We sought, among 10 point defects in crystals that contain sulfur, a crystal with a change in volume per atom of 1.081 % to within 0.100 %. Candidates were calculated one after another with r2SCAN+D4 using the unnamed code. Earlier calculations provide the distance to the site's neighbours for all candidates, as summarised below.

<table>
<tr><th>candidate</th><th>crystal structure</th><th>defect</th><th>mean distance to neighbours (Å)</th></tr>
<tr><td>MgS</td><td>rock salt</td><td>6.25% As</td><td>2.65</td></tr>
<tr><td>Zn2In2S5</td><td>R3m</td><td>Br-doped, cell of 36 atoms</td><td>2.42</td></tr>
<tr><td>AlGaCu2S4</td><td>I-42m</td><td>As-doped, cell of 32 atoms</td><td>2.35</td></tr>
<tr><td>Zn3Cd2Se4S</td><td>R3m</td><td>In-doped, cell of 40 atoms</td><td>2.60</td></tr>
<tr><td>BaAl2Se2S2</td><td>Cccm</td><td>O-doped, cell of 28 atoms</td><td>1.78</td></tr>
<tr><td>InAgS2</td><td>Pna2_1</td><td>Br-doped, cell of 32 atoms</td><td>2.88</td></tr>
<tr><td>Mg2Zn3S5</td><td>R3m</td><td>Li-doped, cell of 40 atoms</td><td>2.36</td></tr>
<tr><td>GaCuS2</td><td>Pmn2_1</td><td>As-doped, cell of 32 atoms</td><td>2.37</td></tr>
<tr><td>CuInS2</td><td>I-42d</td><td>Se-doped, cell of 32 atoms</td><td>2.68</td></tr>
<tr><td>AlAg2BS4</td><td>I-4</td><td>In-doped, cell of 40 atoms</td><td>2.43</td></tr>
</table>

For point defects in crystals that contain sulfur, earlier results indicate that the change in volume per atom is mostly larger where the distance to the site's neighbours is larger. The search made use of this relation. We began with O-doped BaAl2Se2S2, for which the change in volume per atom is −2.285 %. To raise the result, we selected a crystal with a larger distance to the site's neighbours: As-doped AlGaCu2S4, at 2.35 Å. Its calculation yields 1.070 %. The result lies within the tolerance, and this crystal is therefore the one sought.